A search is made among 15 films with (11-20) faces that contain arsenic for an ionisation energy of 5.042 eV, within 0.060 eV. One candidate at a time is calculated, with r2SCAN in VASP. The crystal structures had been relaxed with a different method, PBEsol, before these calculations. Known band gap of the candidates, from previous calculations:

```
candidate	crystal structure	film	band gap (eV)
AlInAsP(11-20)	R3m	10.2 Å	1.2
Ga5SbAs4(11-20)	R3m	6.1 Å	0.4
CaAlAs(11-20)	P3m1	5.9 Å	0.4
CaZn2SbAs(11-20)	P3m1	8.5 Å	1.1
Ga3AsP2(11-20)	P3m1	5.8 Å	0.5
AlAs(11-20)	wurtzite	12.0 Å	1.9
Al2AsP(11-20)	R3m	7.9 Å	1.6
Al2In3Sb4As(11-20)	R3m	8.9 Å	1.0
B2SbAs(11-20)	R3m	7.1 Å	0.5
ZnGeAs2(11-20)	R3m	8.0 Å	0.4
AlB2Sb2As(11-20)	P3m1	3.8 Å	1.3
Ga2SbAs(11-20)	R3m	4.2 Å	1.5
Al5AsP2N2(11-20)	R3m	3.6 Å	2.2
Al5SbAs4(11-20)	R3m	8.2 Å	1.2
Al3AsP2(11-20)	P3m1	3.9 Å	2.5
```

The choice was guided by earlier results for films with (11-20) faces that contain arsenic: where the band gap is larger, the ionisation energy is mostly higher as well. First candidate: Ga2SbAs(11-20). Result: 5.223 eV. To bring the result down, AlB2Sb2As(11-20) is calculated next, with a smaller band gap of 1.3 eV. It gives 5.305 eV. Against the rule of thumb, AlB2Sb2As(11-20) moved the result away from the target. Clearly the band gap is not the only factor, and the search goes on. Since the last value exceeds the target, a candidate with a smaller band gap is chosen. Al2In3Sb4As(11-20) (1.0 eV) gives 4.996 eV. This crystal meets the target. The search was completed in three runs.